The aim was to find, among 9 crystals that contain lithium, a crystal with a volume per atom of 18.48 Å³ within 0.30 Å³. Calculations used PET-OMAD-S+D3(BJ) in UPET 0.3.1, one candidate after another.

The mean atomic mass of each candidate is known and given in the table.

| candidate | structure | mean atomic mass (u) |
|---|---|---|
| LiAlO2 | R-3m | 16 |
| Li8SiO6 | P6_3cm | 12 |
| LiTaO3 | P4/mbm | 47 |
| LiC | Immm | 9 |
| Li2NbBiO6 | R-3 | 41 |
| LiF | rock salt | 13 |
| Li2AlGaO4 | C2/m | 22 |
| LiBr | rock salt | 43 |
| LiCl | rock salt | 21 |

We guided the choice by a trend seen in earlier results for crystals that contain lithium. Those with a higher mean atomic mass mostly show a larger volume per atom.

LiF was calculated first. It gives 7.72 Å³.

The result falls short of the target. LiBr, with its higher mean atomic mass of 43 u, gives 18.68 Å³.

Its value matches 18.48 Å³ within the tolerance, so this crystal is the one we looked for.